**Screening crystals that contain oxygen for a given minimum direct gap**

This entry searches 8 crystals that contain oxygen for one with a minimum direct gap of 2.178 eV, within 0.200 eV. Candidates are calculated one by one with PBE+D4 in CP2K 2026.2. Geometries were not relaxed here. They were taken from a relaxation with PBEsol.

For every candidate, the mean atomic mass is already known. It is listed below.

```
candidate  structure  mean atomic mass (u)
KIO3             R3m                 42.80
Ga2O3           R-3c                 37.49
Li2O           Pn-3m                  9.96
SiO2          C222_1                 20.03
LiCu7O4         C2/m                 42.98
SiO2          Pna2_1                 20.03
MgZnCd2O4       P3m1                 47.31
LiO         P6_3/mmc                 11.47
```

For crystals that contain oxygen, earlier results indicate that the minimum direct gap is mostly smaller where the mean atomic mass is higher. The search uses this to decide which candidate to try.

Run 1 is SiO2 (C222_1). Its minimum direct gap comes out as 6.332 eV. This is too high. The next candidate is MgZnCd2O4, whose mean atomic mass is higher, at 47.31 u. It gives 0.360 eV. A linear estimate from the last two results gives a mean atomic mass of about 39.01 u. The nearest candidate left is Ga2O3 (37.49 u). Result: 2.928 eV. By a straight line through the two latest results, the target lies near a mean atomic mass of 40.36 u. KIO3 is closest among the rest, at 42.80 u, and gives 2.098 eV. That matches 2.178 eV. Search done after four runs.